For InTe (R3m), we search for the biaxial strain in the (0001) plane that yields a volume per atom of 35.8 Å³ within 0.1 Å³, running PBE+D3(BJ) calculations in GPAW. Runs are available at -1.2, 0, +1.2 and +2.4 % and at no other settings.

A first run at 0 % returns 34.8 Å³. The value so far is too low. Since stretching a crystal usually gives it more volume, the search moves to +2.4 %, which gives 35.8 Å³. The value now falls within the tolerance, which ends the search after two runs.